The task is to find the share of Nb replaced by Hf at which Nb3B2 (P4/mbm) has a density of 7.767 g/cm³, to within 0.200 g/cm³. The density is calculated with r2SCAN in VASP 6.6.1. Runs are possible at 0, 16.7, 50, 83.3 and 100 % and at no other setting.

The search begins with a run at 50 %, which gives 10.523 g/cm³. Too high so far. To learn which way the value moves, we make a second run at 0 %, which gives 7.869 g/cm³. That result is close enough to 7.767 g/cm³, and the search stops after two runs.